# A target minimum direct gap among crystals that contain selenium

The question now is which of 11 crystals that contain selenium has a minimum direct gap of 2.401 eV, to within 0.050 eV. I calculate the minimum direct gap with G0W0@PBE in VASP, one candidate at a time. For the structures I relied on a prior relaxation with r2SCAN+D3(BJ), a separate method from the one behind these numbers.

What I have to start with is the mean atomic mass of each candidate, listed below.

```
candidate           mean atomic mass (u)
ZrHfSnSe6 (P3m1)                   95.81
SnSeS (P6_3mc)                     76.58
Al2SeS (P-3m1)                     41.25
In2SeS (P-3m1)                     85.17
W2SeS3 (P2_1/m)                    90.47
PtSn3Se2S6 (Cm)                    75.13
Zr2HfSe3S3 (P3m1)                  77.11
Ga2TeSe (R3m)                      86.50
Ga2SeS (P-3m1)                     62.62
Al2TeSe (P6_3mc)                   65.13
GeSn3Se4S4 (P-3m1)                 72.74
```

Earlier results tell me that, for crystals that contain selenium, the minimum direct gap mostly goes down when the mean atomic mass goes up. This guides which candidate I try next.

My first choice is ZrHfSnSe6, with a result of 1.600 eV.

Too low, then. I move to Zr2HfSe3S3, whose mean atomic mass is lower at 77.11 u, and get 2.113 eV.

From a linear estimate based on the last two results, the target should lie near a mean atomic mass of 66.61 u. The closest remaining candidate is Al2TeSe (65.13 u). It gives 2.272 eV.

That is too low, so I turn to a crystal with a lower mean atomic mass: Ga2SeS, at 62.62 u. It gives 2.370 eV.

This is near enough to 2.401 eV, and I take this crystal as the one sought.